## Crystals that contain niobium screened by effective electron mass

Task: among 11 crystals that contain niobium, find one whose effective electron mass is 0.61 mₑ, within 0.09 mₑ. The effective electron mass comes from r2SCAN calculations in the unnamed plane-wave code, done one at a time.

Known values of the band gap, from earlier calculations, are listed for each candidate below.

| candidate | structure | band gap (eV) |
|---|---|---|
| Sc2TaNbO8 | C2 | 3.80 |
| Ba2Nb2O7 | C2/m | 4.81 |
| Nb2S5 | C2/c | 0.57 |
| TaNbAl2O8 | Cm | 3.54 |
| Na3LiNb4O12 | C2 | 4.19 |
| KNaNb2O6 | R3m | 2.77 |
| LaNb2InO7 | I-4m2 | 0.62 |
| RbKNb2O6 | P4/mmm | 1.90 |
| Rb2KTaNb2O9 | P3m1 | 2.85 |
| Nb2S5 | Pbam | 0.59 |
| NbBiO4 | I4_1/a | 3.24 |

For crystals that contain niobium, earlier results show that the effective electron mass is mostly larger where the band gap is larger. This helps in choosing which candidate to try. For a start, Sc2TaNbO8 is taken. Its effective electron mass is 2.35 mₑ. That is too high, so the next candidate has a smaller band gap: LaNb2InO7, with 0.62 eV. It gives 0.55 mₑ. This crystal is the one that was looked for, and the search ends after two runs.